Search among crystals that contain hafnium for a given longitudinal speed of sound

Target: a longitudinal speed of sound of 6.33 km/s, within 0.06 km/s, among 10 crystals that contain hafnium. Each candidate is calculated separately with PBEsol in VASP.

The mean nearest-neighbour distance of each candidate, known from earlier calculations, is listed below.

| candidate | structure | mean nearest-neighbour distance (Å) |
|---|---|---|
| Hf3C2N | P-3m1 | 2.267 |
| Zr3HfO8 | P-4m2 | 2.072 |
| HfSiS4 | I4_1/amd | 2.203 |
| SrHf2PbO6 | Fm-3m | 2.221 |
| Mg2HfB6 | R-3m | 2.004 |
| HfGeSn2O8 | P2/m | 1.995 |
| HfTa2C3 | I4/mmm | 2.228 |
| Zr3HfNi4Sn4 | P-43m | 2.621 |
| HfTaSi | Pnma | 2.628 |
| HfGeO4 | I4_1/a | 1.836 |

In earlier results for crystals that contain hafnium, mean nearest-neighbour distance and longitudinal speed of sound mostly move in opposite directions, with a larger mean nearest-neighbour distance corresponding to a lower longitudinal speed of sound. Candidates are chosen accordingly.

1. The first candidate is SrHf2PbO6. Its longitudinal speed of sound comes out as 5.86 km/s.
2. Since the result falls short of the target, the search turns to Zr3HfO8, whose mean nearest-neighbour distance is smaller, at 2.072 Å. Its result is 6.36 km/s.

With a deviation from 6.33 km/s inside the tolerance, this crystal is the one sought.